We look for the pressure at which K2Se (antifluorite) has a density of 2.701 g/cm³, within 0.020 g/cm³, using PBEsol calculations in ABINIT. Calculations are available only at the following settings: 0, 1, 2 and 3 GPa.

At 1 GPa, the result is 2.494 g/cm³. The value so far is too low. Since pressure raises the density, the next run moves to 3 GPa, which gives 2.696 g/cm³. With this value inside the tolerance, no further runs are needed.